Finding the biaxial strain in the (001) plane that gives Hf4P4C (I4/mmm) a chosen volume per atom

At which biaxial strain in the (001) plane does the volume per atom of Hf4P4C (I4/mmm) come to 22.8 Å³, within 0.1 Å³? We answer this with PBEsol calculations in Quantum ESPRESSO. We can run the calculation at -3.6, -2.4, -1.2 and 0 %, and at no other setting.

A run at 0 % comes first. It returns 23.3 Å³. The value so far is too high. We know that stretching a crystal usually gives it more volume. The next setting is therefore −1.2 %. It gives 23.1 Å³. The direction was right, the step too short. We go on to −3.6 %. The value is 22.6 Å³. A linear estimate puts the target at about −2.6 %. The closest setting we can use is −2.4 %. This yields 22.9 Å³. The result is close enough to 22.8 Å³. No further run is needed.

The runs are summarized in the following table. They appear in the order in which they were carried out.

```
strain (%)	volume per atom (Å³)
0	23.3
-1.2	23.1
-3.6	22.6
-2.4	22.9
```